Among 8 films that contain europium, we seek one whose surface energy is 0.803 J/m², to within 0.040 J/m². Each candidate is calculated in turn with PBEsol, using the unnamed plane-wave code.

The mean nearest-neighbour distance of each candidate is known from earlier calculations and is listed in the following table.

```
candidate,crystal structure,film,mean nearest-neighbour distance (Å)
EuFe2As2(101),I4/mmm,11.0 Å,2.4146
EuO(110),rock salt,3.5 Å,2.2238
EuZn2P2(11-20),P-3m1,8.0 Å,2.4720
EuAl2GaAs(11-20),P3m1,8.5 Å,2.6172
EuB6(110),Pm-3m,14.6 Å,1.8478
EuMnCoAs2(100),I-4m2,7.9 Å,2.4174
EuCd2As2(0001),P-3m1,14.2 Å,2.7349
EuIn2Bi2(10-10),P-3m1,9.2 Å,3.0515
```

For films that contain europium, earlier results indicate that the surface energy is mostly lower where the mean nearest-neighbour distance is larger. The choice of candidate is guided accordingly. The first calculation, for EuFe2As2(101), yields a surface energy of 1.516 J/m². This is too high, so a crystal with a larger mean nearest-neighbour distance is taken next: EuCd2As2(0001), with a mean nearest-neighbour distance of 2.7349 Å. It gives 0.538 J/m². Assuming a straight-line relation between the last two results, we arrive at a mean nearest-neighbour distance of about 2.6481 Å. Taking EuAl2GaAs(11-20), at 2.6172 Å the nearest remaining, we find 0.826 J/m². The value is within the tolerance of the target, and this crystal is the one sought.